What strain along [001] under uniaxial stress gives LaTaO4 (P2/c) the transverse strain we are after

You wanted to know what strain along [001] under uniaxial stress brings the transverse strain of LaTaO4 (P2/c) to 0.21 %, give or take 0.04 %. I ran PET-OMat-S calculations in UPET 0.3.1 to find out. We can run at -1, -0.5, +0.5 and +1 %, but not at anything in between or beyond those.

The first run, at +1 %, gave −0.35 %. So far the value had come out too low. As a crystal that is stretched in one direction usually shrinks across it, the sensible next step was +0.5 %, and that run gave −0.17 %.

A straight line through the last two runs reaches the target at about −0.56 %. The nearest available setting is −0.5 %, which gave 0.19 %. That falls within the tolerance, so no further runs were needed.

Below is a summary of each run mentioned above, kept in the order I ran them.

```
strain (%)  transverse strain (%)
1                           −0.35
0.5                         −0.17
−0.5                         0.19
```